Among 10 crystals that contain yttrium, we look for a density of 8.0 g/cm³ within 0.2 g/cm³, calculating one candidate after another with PBEsol in GPAW 26.7.0.

The mean atomic masses of the candidates, known in advance, are:

```
candidate             mean atomic mass (u)
YNiSb (half-Heusler)                    90
YCdAg2 (Heusler)                       104
YZrPt2 (Amm2)                          143
Y2AsPO8 (I-42d)                         34
NaLiY2Se4 (C2/m)                        65
Y2SO2 (P-3m1)                           48
YHg (rock salt)                        145
YScAlN3 (Imm2)                          34
YInSeS (R3m)                            79
YIn (CsCl type)                        102
```

The choice is guided by earlier results for crystals that contain yttrium: where the mean atomic mass is higher, the density is mostly higher as well. Starting with YScAlN3, we obtain 4.9 g/cm³. The value is short of the target, so we pick YInSeS, whose mean atomic mass is higher at 79 u. The calculation gives 5.0 g/cm³. To raise the value, the next candidate has a higher mean atomic mass. This is YCdAg2 at 104 u, giving 8.6 g/cm³. A straight line through the last two results puts the target at a mean atomic mass of about 100 u. Of the remaining candidates, YIn comes nearest (102 u), and it gives 6.7 g/cm³. The search ends without a match. From the results so far and the rule that guided the search, the wanted crystal should have a mean atomic mass between 102 u and 104 u, but none of the untried candidates lies in that range. The closest result was that of YCdAg2, at 8.6 g/cm³.